Using r2SCAN+D3(BJ) in GPAW 26.7.0, runs on CdCl2 (R-3m) are made at several values of number of layers until the minimum direct gap comes to 4.30 eV, within 0.02 eV. The structures used here are those obtained from a relaxation with PBE+D3(BJ). It should be recorded that runs were possible at 1, 2, 3 and 5 layers and at no other settings.

At 5 layers, the result was 4.22 eV. Since the first run already sat at the end of the range and fell short of the target, the only settings left to test are on the opposite side. Setting 2 layers was taken next and gave 4.38 eV. The runs at 2 layers and 5 layers fall on either side of the target. The next calculation, at 3 layers, gave 4.29 eV. The target is thus met within the tolerance, and the search concludes.

All runs mentioned so far are summarised below, in the order they were made.

| layers | minimum direct gap (eV) |
|---|---|
| 5 | 4.22 |
| 2 | 4.38 |
| 3 | 4.29 |